Tuning the band gap of ScAl2BiO6 (I-42m) by pressure

For ScAl2BiO6 (I-42m), we look for the pressure that gives a band gap of 2.689 eV within 0.004 eV. The band gap is calculated with PBEsol, using GPAW 26.7.0. Only the following settings can be used in a run: 0, 2, 4 and 8 GPa.

The first setting tried is 0 GPa, which gives 2.603 eV. The result of the first run, made at the edge of the range of settings, was below the target. This leaves settings on one side only. Of these, 4 GPa is run next, with the result 2.650 eV.

A straight line through the last two runs reaches the target at about 7.3 GPa. The nearest available setting is 8 GPa, and it gives 2.690 eV. No further runs are needed, because this value is within the tolerance. In total, the search took three runs.

Here are all the runs from the steps above, in the order in which they were made.

| pressure (GPa) | band gap (eV) |
|---|---|
| 0 | 2.603 |
| 4 | 2.650 |
| 8 | 2.690 |